### A target formation energy among crystals that contain titanium

The task is to find, among 9 crystals that contain titanium, one with a formation energy of -2.5325 eV/atom, give or take 0.1000 eV/atom. Each candidate is calculated in turn with MACE-MPA-0 in MACE.

Each candidate's mean nearest-neighbour distance is already known from past calculations. The table gathers them in one place.

```
candidate,structure,mean nearest-neighbour distance (Å)
Ti5Sn3,P6_3/mcm,2.7506
Ba4HfTi2SnO12,I4/mmm,2.1983
Ti2Ni,antifluorite,2.5096
Hf5TiC2N4,P-3m1,2.2497
HfTi2NbO8,P-4m2,1.9687
HfTiSn2O6,I4mm,2.0189
Ti2Zn,P6_3/mmc,2.6552
TiTaCN,P4/mmm,2.1760
Ba2TiTe4,I4/mmm,2.9701
```

The choice of candidates draws on a trend seen in crystals that contain titanium. There, a larger mean nearest-neighbour distance mostly goes with a higher formation energy.

First up is Hf5TiC2N4, with a result of -1.5343 eV/atom.

The result is too high. The next pick is HfTi2NbO8, with a smaller mean nearest-neighbour distance of 1.9687 Å. It returns -3.0794 eV/atom.

A straight line through the last two results puts the target at a mean nearest-neighbour distance of about 2.0682 Å. Of the candidates left, HfTiSn2O6 comes nearest, at 2.0189 Å. It gives -2.5421 eV/atom.

That makes this crystal the answer. It took three runs to find it.